Among 13 crystals that contain vanadium, one with a formation energy of -3.02 eV/atom, within 0.10 eV/atom, is sought. Candidates are calculated one at a time with PBEsol in the unnamed plane-wave code. Each candidate's mean nearest-neighbour distance is known from earlier calculations and appears in the following table.

| candidate | structure | mean nearest-neighbour distance (Å) |
|---|---|---|
| TiV2Cr2N5 | C2/m | 1.99 |
| V8Cr | I4/mmm | 2.52 |
| LuVO4 | I4_1/amd | 1.79 |
| VO2 | rutile | 1.90 |
| ZrTiV2O8 | Cm | 1.84 |
| NbV3O8 | Cmmm | 1.93 |
| Sc2TaVO8 | I-4 | 1.87 |
| Ti2VC2N | I4mm | 2.08 |
| VAs | NiAs type | 2.47 |
| VCo2Si2 | I4/mmm | 2.30 |
| Ba2VAsO6 | Amm2 | 1.95 |
| Ca2VO4 | I4/mmm | 1.99 |
| V2Ga | I4/mmm | 2.55 |

Earlier results for crystals that contain vanadium show that those with a larger mean nearest-neighbour distance mostly have a higher formation energy, and this guides the choice.

The first candidate is V2Ga, and its formation energy comes out as -0.23 eV/atom.

Too high, so the search moves to a smaller mean nearest-neighbour distance. VO2, at 1.90 Å, gives -2.44 eV/atom.

Since the value is too high, LuVO4 follows, with its smaller mean nearest-neighbour distance of 1.79 Å. The result is -3.04 eV/atom.

The answer is LuVO4, with -3.04 eV/atom, after three runs.